This search looks for the biaxial strain in the (001) plane that brings the volume per atom of TaNb2CN2 (Immm) to 11.016 Å³ within 0.020 Å³. All runs use MACE-MPA-0 in MACE. The available settings were limited to -1.5, 0, +1.5 and +3 %.

With the setting at 0 %, the first result is 11.114 Å³.

The value so far is too high. Since stretching a crystal usually gives it more volume, the next setting is -1.5 %, which gives 11.018 Å³.

Here the target of 11.016 Å³ is met within the tolerance, after two runs in total.